## Search among crystals that contain indium for a given formation energy

Target: a formation energy of -2.383 eV/atom, within 0.070 eV/atom, among 13 crystals that contain indium. Each candidate is calculated in turn with PBEsol in VASP.

Known volume per atom of the candidates, from previous calculations:

| candidate | structure | volume per atom (Å³) |
|---|---|---|
| Al3Ga2InAs4P2 | P1 | 22.77 |
| RbCaInP2 | P-4m2 | 33.27 |
| AlInB2Sb4 | Cm | 24.49 |
| Al2GaInO6 | P-3m1 | 10.26 |
| InAg5 | Pmm2 | 17.55 |
| YAl2InN4 | Pmm2 | 10.96 |
| Y2Sc4InN7 | I4mm | 12.37 |
| Sc3GaIn2N6 | C2/m | 11.38 |
| Ga2In3Pt3 | Pmm2 | 19.38 |
| MgIn2SnO6 | P-6m2 | 12.67 |
| MgInBr3 | Pnma | 27.71 |
| AlIn2Sb3 | I-4m2 | 32.75 |
| GaInAsP | Pmn2_1 | 23.97 |

The choice was guided by earlier results for crystals that contain indium: where the volume per atom is larger, the formation energy is mostly higher as well.

Ga2In3Pt3 is calculated first. Its formation energy comes out as -0.262 eV/atom. The result is too high, so a crystal with a smaller volume per atom is taken next: Al2GaInO6, with 10.26 Å³. It gives -2.425 eV/atom. The crystal sought has been found.